Screening crystals of space group Pnma that contain fluorine by volume per atom

Calculations with GPAW 26.7.0, using PBE, are performed candidate by candidate in order to find which of 9 crystals of space group Pnma that contain fluorine has a volume per atom of 18.776 Å³, within 0.200 Å³. The candidates, together with their mean atomic mass, already known, are set out below.

```
candidate  mean atomic mass (u)
GeF2                       36.9
CdF2                       50.1
BaF2                       58.4
LiZnF3                     25.9
NaZnF3                     29.1
MgF2                       20.8
PbF2                       81.7
YF3                        36.5
CaF2                       26.0
```

Which candidate to try is decided with reference to crystals of space group Pnma that contain fluorine, for which earlier work shows that a higher mean atomic mass is mostly accompanied by a larger volume per atom. The calculation for MgF2, the first candidate, yields 10.895 Å³. To raise the result, a candidate with a higher mean atomic mass is needed, and BaF2 (58.4 u) is calculated next, giving 18.723 Å³. The target of 18.776 Å³ is matched to within the tolerance, and the search among the crystals stops here.